## Strain along a shortest lattice vector under uniaxial stress as a means of setting the mean nearest-neighbour distance of WMo3S8 (single layer)

At which strain along a shortest lattice vector under uniaxial stress does the mean nearest-neighbour distance of WMo3S8 (single layer) come to 2.3919 Å, within 0.0006 Å? This question is addressed by r2SCAN calculations performed with VASP. Runs are available exclusively at 0, +1.5, +3 and +4.5 %, and no intermediate settings were examined.

The first calculation, at 0 %, gives 2.4048 Å.
With the extreme setting yielding an excessive value in the first run, the remaining candidates all lie on a single side. The subsequent calculation at +1.5 % returns 2.4020 Å.
The direction of the last step was correct but its size too small. Continuing to +3 % gives 2.3970 Å.
A linear estimate based on the last two runs places the target near +4.5 %. The closest setting available is +4.5 %, which yields 2.3920 Å.
The result agrees with 2.3919 Å to within the tolerance, so the search ends here, after four runs in total.